A series of Stillinger-Weber calculations with LAMMPS 22 Jul 2025 was used to identify the biaxial strain in the (0001) plane at which the volume per atom of Cd2TeS (P3m1) comes to 29.9 Å³, within 0.1 Å³. Calculations are available only at the following settings: 0, +1, +2 and +3 %.

An initial calculation at 0 % yields 29.1 Å³.

Because stretching a crystal usually gives it more volume, a value that is too low indicates on which side the target lies. The next run was therefore made at +2 % and yielded 29.9 Å³.

With the target of 29.9 Å³ reproduced within the tolerance, the search is complete.